# InAlN2 (Pna2_1): finding the thickness of a film with (100) faces that gives a chosen surface energy

I looked for the thickness of a film with (100) faces at which the surface energy of InAlN2 (Pna2_1) hits 1.781 J/m² (tolerance 0.002 J/m²), using PBEsol in VASP 6.6.1. Runs are only available at 5.7, 8.6, 11.4 and 14.3 Å.

A first run at 11.4 Å gives 1.777 J/m². That is too low, and one run doesn't tell which way to go, so I tried 5.7 Å: 1.646 J/m². Wrong direction, so next is 14.3 Å on the other side: 1.781 J/m². That is close enough, so the search stops after three runs.